The Fermi velocity of GaAuSeS (Cm) should reach 2.894 ×10⁵ m/s, within 0.008 ×10⁵ m/s. The biaxial strain in the (001) plane needed for this is found by PBE+D3(BJ) calculations in VASP. The available settings are limited to -1, -0.5, 0, +0.5 and +1 %.

The run at 0 % comes first and gives 2.940 ×10⁵ m/s. The value is too high. With a single run the direction is unclear, so a second run is made at +0.5 %. It gives 2.893 ×10⁵ m/s.

The result is within tolerance, which ends the search after two runs. Interpolation between the runs places exactly 2.894 ×10⁵ m/s at about +0.489 %.